## Finding the biaxial strain in the (001) plane at which Cu4HN (P-43m) reached a chosen strain normal to the plane

For Cu4HN (P-43m), the biaxial strain in the (001) plane was varied to bring the strain normal to the plane to 2.065 %, within 0.400 %. Each run was a PET-OMat-S calculation in UPET 0.3.1. The only settings at which runs could be carried out were -2.4, -1.2, +1.2 and +2.4 %.

At -2.4 %, the first calculation gave 4.470 %. At this point the value was too high. From physics, a crystal that is stretched in a plane usually gets thinner across it. Following this, +1.2 % was run next and gave -2.216 %. From a straight line through the two most recent runs, the target lay at about -1.1 %. The next run was made at -1.2 %, the nearest available setting, and gave 2.311 %. This was within the tolerance of the target, so the search ended.

The table below gives every run that was made, in the order in which it was done.

```json
[
  {"strain (%)": -2.4, "normal strain (%)": 4.470},
  {"strain (%)": 1.2, "normal strain (%)": -2.216},
  {"strain (%)": -1.2, "normal strain (%)": 2.311}
]
```